Using r2SCAN in the unnamed code, we search for the strain along [111] under uniaxial stress at which the density of InSb (zinc blende) equals 5.61 g/cm³ to within 0.01 g/cm³. Here the choice is limited: a run can be performed at -1.2, 0, +1.2 and +2.4 %, and at no other setting.

Our first run is made at +1.2 % and returns 5.54 g/cm³. We know that stretching a crystal usually lowers its density. With the current value too low, this points us toward 0 %, and the run there gives 5.58 g/cm³. A straight line through the last two runs reaches the target at about −0.9 %. The nearest available setting is −1.2 %, which gives 5.61 g/cm³. Since this is within the tolerance of the target, the search ends at this point.